Using VASP 6.6.1 with PBEsol, we calculate the refractive index of 10 crystals that contain oxygen one at a time, until one reaches 2.395 within 0.010. Known values of the band gap, taken from earlier calculations, are given for all candidates in the table.

```
candidate	band gap (eV)
Ca2HfTiO6 (P4/mmm)	1.7
TiSiO4 (I-4)	4.1
SrBiIO2 (Cmcm)	2.8
ZrHfSi2O8 (Imm2)	3.0
Al2GaCu3O6 (C2/m)	1.6
ZrSnO4 (Cmmm)	2.1
Al3InO4 (Amm2)	2.1
Zr3TiO8 (Immm)	2.5
NbPb2BiO6 (Amm2)	1.5
SiGe3O8 (C2/m)	2.2
```

For crystals that contain oxygen, earlier results mostly pair a larger band gap with a lower refractive index. Candidates are picked with this in mind.

The first candidate is SiGe3O8, with a refractive index of 2.031.

The value lies below the target. Next is NbPb2BiO6, whose band gap of 1.5 eV is smaller, and it gives 2.482.

A linear estimate based on the last two results gives a band gap of about 1.6 eV. Of the remaining crystals, Al2GaCu3O6 is closest at 1.6 eV, and its result is 2.394.

This crystal is the one sought, so the search ends after three runs.